We sought, among 11 crystals that contain calcium, one with a maximum zone-centre phonon frequency without LO shift of 362.7 cm⁻¹, within 20.0 cm⁻¹. The maximum zone-centre phonon frequency without LO shift was calculated for one candidate at a time, using r2SCAN in the unnamed code. As a starting point, the following table gives the volume per atom of each candidate from earlier calculations.

\begin{tabular}{lr}
\hline
candidate & volume per atom (Å³) \\
\hline
CaGa2 (P6\_3/mmc) & 20.987 \\
Ca2SiGeN4 (I-4) & 12.536 \\
CaMgC4 (Cmmm) & 15.123 \\
Ca4BiAsO (I4mm) & 24.841 \\
BaCaHf2O6 (P4/mmm) & 14.086 \\
CaZnO2 (P-6m2) & 13.861 \\
RbCaF3 (cubic perovskite) & 17.619 \\
Ca3SiSe (Imma) & 30.928 \\
Ca2SiO4 (I4/mmm) & 10.574 \\
CaIn2O4 (spinel) & 14.271 \\
CaAlNO (Pmc2\_1) & 13.309 \\
\hline
\end{tabular}

For crystals that contain calcium, earlier results indicate that the maximum zone-centre phonon frequency without LO shift is mostly lower where the volume per atom is larger. This served as a guide in the search.

With CaIn2O4 as the first candidate, the maximum zone-centre phonon frequency without LO shift is 597.9 cm⁻¹. With the value above the target, we turned to CaMgC4, whose volume per atom is larger at 15.123 Å³, giving 1987.5 cm⁻¹. Moving away from the target, the result of CaMgC4 shows that the volume per atom is not the only relevant factor. We continued with further candidates. Next, Ca3SiSe was chosen for its larger volume per atom of 30.928 Å³, since the previous value was too high. It yields 283.0 cm⁻¹. Next, Ca4BiAsO was chosen for its smaller volume per atom of 24.841 Å³, since the previous value was too low. It yields 362.4 cm⁻¹. With this result within the tolerance, the crystal meets the target of 362.7 cm⁻¹, and no further candidates were examined.